W (bcc): adjusting strain along [111] under uniaxial stress to reach a given density

The aim is to find the strain along [111] under uniaxial stress at which W (bcc) has a density of 19.61 g/cm³ to within 0.01 g/cm³, using SCAN+rVV10 in VASP. Only -2.25, -1.5, -0.75 and 0 % can be used as settings for the runs.

Starting at 0 %, we obtain 19.55 g/cm³. So far the result is too low, and stretching a crystal usually lowers its density. That points to -0.75 %, which gives 19.61 g/cm³. This is close enough to 19.61 g/cm³, and the search ends after two runs.